Among 10 crystals that contain strontium, one with a minimum direct gap of 0.98 eV within 0.20 eV is sought. Candidates are calculated one after another using HSE06 in VASP. The calculations start from structures that had already been relaxed with r2SCAN.

The mean atomic mass of each candidate is already known and is listed below.

```
candidate,mean atomic mass (u)
SrHfAl2O6 (R32),41.6
Sr2ZrSnO6 (Fm-3m),48.1
SrCaTe2 (R-3m),95.7
Sr3Hf2SnO9 (P4/mmm),58.8
BaSrZnP2 (Cmc2_1),70.5
Sr2AuSb (Heusler),123.5
Sr3Cd2O5 (Immm),56.8
Rb5Sr2Bi3 (I4/mmm),123.0
SrTiO3 (Imma),36.7
Sr2NbInO6 (Fm-3m),47.9
```

The choice of candidates rests on a trend seen in earlier results for crystals that contain strontium, where a higher mean atomic mass mostly comes with a smaller minimum direct gap.

Calculated first, SrCaTe2 has a minimum direct gap of 3.38 eV. Since the result is too high, Sr2AuSb is chosen next for its higher mean atomic mass (123.5 u). Its calculation yields 0.96 eV. The result matches the target of 0.98 eV within the tolerance, so this is the crystal that was looked for.